## Crystals of four elements: screening for a target band gap

This entry records a search among 9 crystals of four elements for one with a band gap of 1.4 eV, to within 0.1 eV. Candidates are calculated one after another using revPBE+D3(BJ) in CP2K. Structural relaxation was carried out separately, with PBE, before the present calculations. For all candidates, the mean atomic mass is available in advance. The values are as follows.

| candidate | mean atomic mass (u) |
|---|---|
| SrZnTeO (Cmcm) | 74.1 |
| GaIn4Sb3As2 (R3m) | 104.4 |
| GaCuSn2O6 (R3) | 46.7 |
| MgZnCd2Te4 (Cm) | 103.1 |
| Ga2In3As3P2 (R3m) | 77.1 |
| KNaGeF6 (F-43m) | 27.6 |
| AlInCdO4 (Imma) | 45.5 |
| Na2BiSbSe4 (Imma) | 86.6 |
| SrHgTeO (Cmcm) | 108.0 |

Among crystals of four elements, a higher mean atomic mass has in earlier results mostly gone with a smaller band gap, and the selection is made accordingly.

1. The first calculation, for GaCuSn2O6, yielded 0.0 eV.
2. The result falls short of the target. The next candidate is therefore KNaGeF6, whose mean atomic mass is lower at 27.6 u. Its result was 5.7 eV.
3. The straight line through the two latest results met the target at a mean atomic mass of about 42.0 u, and AlInCdO4, at 45.5 u, was the nearest candidate left. It gave 1.5 eV.

This identifies the crystal in question, and no further candidates were examined.